## A crystal with a given band gap among crystals that contain zinc

Which of 11 crystals that contain zinc has a band gap of 1.6 eV, within 0.1 eV? The band gap is calculated with optB88-vdW in VASP, one candidate at a time. All calculations start from structures that had been relaxed with PBE.

For all candidates, the mean atomic mass is known in advance:

| candidate | mean atomic mass (u) |
|---|---|
| ZnGeN2 (Pna2_1) | 41.5 |
| ZnCo4Pb (P-6m2) | 84.7 |
| ZnPd4Pb (P-6m2) | 116.4 |
| ZnCd2S3 (I-4m2) | 64.4 |
| ZnSnN2 (R3m) | 53.0 |
| ZnHgO2 (P3m1) | 74.5 |
| MgZnO2 (Pmn2_1) | 30.4 |
| Zn2Cu (cubic Laves) | 64.8 |
| MgZnO2 (P3m1) | 30.4 |
| Zn2TeSe (Pmn2_1) | 84.3 |
| MgZnSeS (P3m1) | 50.2 |

Earlier results for crystals that contain zinc show that those with a higher mean atomic mass mostly have a smaller band gap. This guides the choice of the next candidate.

First comes MgZnO2 (Pmn2_1), whose band gap is 1.9 eV. The result is too high. With a higher mean atomic mass of 41.5 u, ZnGeN2 is next and gives 1.7 eV. That meets the tolerance. The search ends here after two runs.